For Ni5Te8 (P-3m1), the biaxial strain in the (11-20) plane is varied until the density comes to 7.697 g/cm³, within 0.010 g/cm³. The calculations use PET-OMat-S in UPET 0.3.1. The choice of setting is restricted to -0.8, 0, +0.8 and +1.6 %.

Starting at 0 % gives 7.782 g/cm³. The result so far is too high, and stretching a crystal usually lowers its density. This points to +1.6 %. Result: 7.623 g/cm³.

A straight line through the last two runs reaches the target at about +0.86 %. The nearest available setting is +0.8 %, which gives 7.702 g/cm³. This is within the tolerance, and the search ends after three runs.